The question is at which biaxial strain in its plane the electron affinity of MgCdCl4 (single layer) reaches 3.313 eV, within 0.007 eV. This is answered by calculations with revPBE+D3(BJ) in Quantum ESPRESSO. The crystal structures had been relaxed beforehand with PBEsol, a different method from the one used here. Runs can only be performed at the following settings: -0.75, 0, +0.75 and +1.5 %.

A first calculation was made at +0.75 %, giving 3.358 eV. This is too high, and from one run the direction to go is not known, so a second run is made at +1.5 %. It gives 3.408 eV. A straight line through the last two runs reaches the target at about +0.07 %. The nearest available setting is 0 %, which gives 3.310 eV. The result is close enough to the target of 3.313 eV, and three runs were needed in total.